We determine the pressure at which the phonon-limited hole mobility at 300 K of BaAlGeH (P3m1) reaches 181 cm²/(V s) to within 9 cm²/(V s), using PBEsol calculations in Quantum ESPRESSO. For the mobility, the bands were fitted to HSE06 in VASP, and the electron–phonon couplings come from a GGA in Quantum ESPRESSO. The search is restricted to the discrete settings 0, 2, 4 and 8 GPa.

An initial run at 0 GPa yields 161 cm²/(V s). Because the first run, performed at the limiting setting, fell short of the target, the search is confined to one side, and 2 GPa is evaluated next, yielding 184 cm²/(V s). As this matches 181 cm²/(V s) within the tolerance, the procedure is complete after two runs.